This search varies the strain along [111] under uniaxial stress for SiC (rock salt). The target volume per atom is 8.37 Å³, within 0.02 Å³. Each run is a calculation with PBEsol in SIESTA 5.4.2. Calculations can be done at 0, +1.2, +2.4 and +3.6 % and at no other setting.

The search starts at 0 %. The result is 8.27 Å³.

Result so far: too low. From physics, stretching a crystal usually gives it more volume. The search therefore continues with +1.2 %, which gives 8.37 Å³.

This is close enough. The search stops.